## Crystals of space group I2_12_12_1 screened for a target bulk modulus

Task: among 10 crystals of space group I2_12_12_1, find one with a bulk modulus of 47.70 GPa ± 3.00 GPa. Candidates are calculated one by one with PBEsol in VASP 6.6.1.

The table below lists the mean nearest-neighbour distance for each candidate, as obtained in earlier calculations.

| candidate | mean nearest-neighbour distance (Å) |
|---|---|
| ZnSiBiSb | 2.6292 |
| AlGaAsP | 2.3882 |
| AlAgSeS | 2.3610 |
| ZnSiSbP | 2.3887 |
| Na2MgSeS | 2.6543 |
| ZnSiSbAs | 2.4629 |
| CuBSeS | 2.0537 |
| SiC | 1.7850 |
| AlGaBiAs | 2.5389 |
| AlAgTeSe | 2.5271 |

Earlier results for crystals of space group I2_12_12_1 show that those with a larger mean nearest-neighbour distance mostly have a lower bulk modulus. This trend, which holds for crystals of space group I2_12_12_1, was used to guide the choice.

1. Starting with AlGaBiAs, a bulk modulus of 54.28 GPa is obtained.
2. This is too high, so a crystal with a larger mean nearest-neighbour distance is taken next: ZnSiBiSb, with 2.6292 Å. It gives 50.76 GPa.
3. Since the result is too high, Na2MgSeS follows, its mean nearest-neighbour distance being larger at 2.6543 Å. It gives 25.53 GPa.

Search closed without a match. From the results so far and the rule used to guide the search, the wanted crystal is expected to have a mean nearest-neighbour distance between 2.6292 Å and 2.6543 Å, but none of the untried candidates falls in that range. The closest result was obtained for ZnSiBiSb, at 50.76 GPa. Runs made: three runs.